Target density of CsSnBr3 (Pnma): scan over share of Br replaced by Cl

Calculations with PBEsol in the unnamed code were run for CsSnBr3 (Pnma) to find the share of Br replaced by Cl giving a density of 4.538 g/cm³, within 0.040 g/cm³. Runs were limited to 0, 16.7, 58.3, 91.7 and 100 %, and the answer was sought among these settings only.

Starting at 58.3 %, the calculation returned 4.155 g/cm³.

The value was below the target. Since a single run gave no direction, we tried 0 % next, which gave 4.562 g/cm³.

This met the requirement, and no further runs were made.